Reaching a wanted mean nearest-neighbour distance in YSc4Al2N7 (Cm) by adjusting the strain along [001] under uniaxial stress

We now ask at which strain along [001] under uniaxial stress the mean nearest-neighbour distance of YSc4Al2N7 (Cm) reaches 2.0911 Å, to within 0.0020 Å, and we answer this with calculations using PET-OMat-S in UPET. In answering this, we are restricted to the settings at which a run can be made, namely -3, -2, -1 and 0 %.

At −3 %, the first calculation gives a value of 2.0749 Å. We know that stretching a crystal usually moves its atoms apart. With the current value too low, this points us toward −1 %, and the run there gives 2.1071 Å. If we draw a straight line through the last two results, it meets the target at roughly −2.0 %. We therefore run at −2 %, the closest setting available, and obtain 2.0909 Å. Since this is within the tolerance of the target, the search ends at this point.